The goal is a lattice parameter b of 6.73 Å, within 0.01 Å, for GaAlAs2 (Pmc2_1), and the setting we vary is the share of As replaced by P. All runs use MACE-MPA-0 in MACE 0.3.16. The settings open to us are 0, 25, 50, 75 and 100 %, and no runs are possible in between.

A first run at 0 % comes out at 7.01 Å. The first run used the setting at the very end of the range, and its result came out too high. That leaves only the settings on one side of it, so the next run used 25 %, which gave 6.94 Å. That moved in the right direction without reaching the target, so we continue to 75 % and get 6.80 Å. A linear estimate based on the last two runs suggests about 100 %, so the next run is at 100 %, which comes out at 6.73 Å. This meets the tolerance, and the search is finished.

Below, each run mentioned in the text appears once, in the same order as it was made.

\begin{tabular}{lr}
\hline
share replaced (\%) & b (Å) \\
\hline
0 & 7.01 \\
25 & 6.94 \\
75 & 6.80 \\
100 & 6.73 \\
\hline
\end{tabular}